Suppose we want a crystal with a density of 7.162 g/cm³, give or take 0.100 g/cm³, among 9 crystals of space group P2. We calculate the density of the candidates one by one with SevenNet-0, using SevenNet 0.13.0.

The table below gives the known mean atomic mass of each candidate.

\begin{tabular}{lr}
\hline
candidate & mean atomic mass (u) \\
\hline
YScTaNbO8 & 44.6 \\
ZrHfTiMoSi8 & 53.2 \\
ZrHfTiGeO8 & 43.2 \\
WMoSi4 & 65.4 \\
W5Mo3 & 150.9 \\
Y2TaNbO8 & 48.3 \\
Si2GeSn3O12 & 37.6 \\
ZrHfSi2O8 & 37.8 \\
SiGe2SnO8 & 35.0 \\
\hline
\end{tabular}

A useful guide here comes from earlier results for crystals of space group P2. In these, a higher mean atomic mass is mostly found together with a higher density, and we chose candidates accordingly. The first candidate is YScTaNbO8, and its density comes out as 5.859 g/cm³. That lies below the target, so we move to ZrHfTiMoSi8, which has a higher mean atomic mass of 53.2 u. The calculation gives 5.860 g/cm³. We need to bring the value up, so the next crystal should have a higher mean atomic mass. We pick WMoSi4 (65.4 u) and get 7.978 g/cm³. After three runs, the search ends without a match. The results so far and the rule that guided the search indicate that the crystal we want should have a mean atomic mass between 53.2 u and 65.4 u. None of the candidates left untried falls in that range, however. The closest result came from WMoSi4, at 7.978 g/cm³.